Using PET-MAD-S 1.6 in UPET, we went through 14 crystals of space group P-6m2 one candidate at a time, looking for one with an elastic constant C33 of 642 GPa, within 20 GPa.

Earlier calculations give the mean nearest-neighbour distance for every candidate, as summarised in the following table.

```
candidate  mean nearest-neighbour distance (Å)
Mo2SiP                                    2.46
La2Be3Sb4                                 2.58
KSr2AsBr2                                 3.21
Cr2CO                                     2.02
Al3Cd                                     2.84
Ta4NbN5                                   2.22
Ca2Y2P2C                                  2.65
ScCu2IN2                                  2.17
Sc2AgGeN4                                 2.04
ZrHfNb2N4                                 2.23
V2SeS                                     2.41
La2BrNF2                                  2.54
Y2BiP3                                    2.87
Hf2NbVN4                                  2.18
```

For crystals of space group P-6m2, earlier results indicate that the elastic constant C33 is mostly lower where the mean nearest-neighbour distance is larger. We rely on this when choosing candidates.

1. First in line is Sc2AgGeN4. Its elastic constant C33 is 292 GPa.
2. This is too low, so we turn to a crystal with a smaller mean nearest-neighbour distance: Cr2CO, whose mean nearest-neighbour distance is 2.02 Å. It gives 649 GPa.

Cr2CO gives 649 GPa, close enough to 642 GPa, and is the answer after two runs.